We want the share of Ni replaced by Pt at which Ta2Ni (I4/mcm) has a mean nearest-neighbour distance of 2.5648 Å, to within 0.0020 Å. The runs below use PET-OMat-S in UPET. Only the settings 0, 25, 50, 75 and 100 % can be used here, so any value in between has to be judged from these runs.

Starting at 50 %, we obtain 2.6335 Å.

That is too high, and a single run does not tell us which way to move. A second run at 100 % gives 2.6988 Å.

Wrong direction. The next run is on the other side, at 25 %, and yields 2.5706 Å.

The last change helped but fell short. Pushing on to 0 % yields 2.5656 Å.

That meets the target within the tolerance, which ends the search after four runs.

For reference, every run is collected in the following table in the order it was carried out.

```
share replaced (%)  mean nearest-neighbour distance (Å)
50                                               2.6335
100                                              2.6988
25                                               2.5706
0                                                2.5656
```